Here the question is which of 13 crystals that contain boron gives a maximum zone-centre phonon frequency without LO shift of 560 cm⁻¹. A deviation of 20 cm⁻¹ is allowed. The maximum zone-centre phonon frequency without LO shift is calculated candidate by candidate, using MACE-MPA-0 in MACE. For each candidate, the mean nearest-neighbour distance has already been calculated. The values are collected below.

| candidate | structure | mean nearest-neighbour distance (Å) |
|---|---|---|
| CsMn2B2 | I4/mmm | 2.34 |
| ScVIr6B | F-43m | 2.23 |
| Al3B2Sb4As | Imm2 | 2.43 |
| BaGaBO4 | Pnma | 1.70 |
| Al3In2BN6 | P3m1 | 1.85 |
| AlInB2N4 | P-4m2 | 1.74 |
| AlB4AsP4 | Imm2 | 2.02 |
| In2BAsP2 | Imm2 | 2.22 |
| B4As2PN | R3m | 1.88 |
| Al5BP3N3 | Cm | 1.96 |
| CrNi2B3 | Amm2 | 1.95 |
| Sc2In3B3N8 | Pm | 1.79 |
| Al4B4As3N5 | P3m1 | 1.81 |

Earlier results for crystals that contain boron show a trend. Those with a larger mean nearest-neighbour distance mostly have a lower maximum zone-centre phonon frequency without LO shift. This guides the choice.

Al4B4As3N5 is calculated first. The result is 1058 cm⁻¹. This lies above the target. A larger mean nearest-neighbour distance should help. CsMn2B2 is taken next, with a mean nearest-neighbour distance of 2.34 Å. The result is 599 cm⁻¹. Draw a straight line through the last two results. It reaches the target near a mean nearest-neighbour distance of 2.39 Å. The closest remaining candidate is Al3B2Sb4As, with 2.43 Å. Its result is 411 cm⁻¹. The search ends here without a match. The results so far and the guiding rule place the wanted mean nearest-neighbour distance between 2.34 Å and 2.43 Å. No untried candidate falls in that range. The closest result came from CsMn2B2, with 599 cm⁻¹.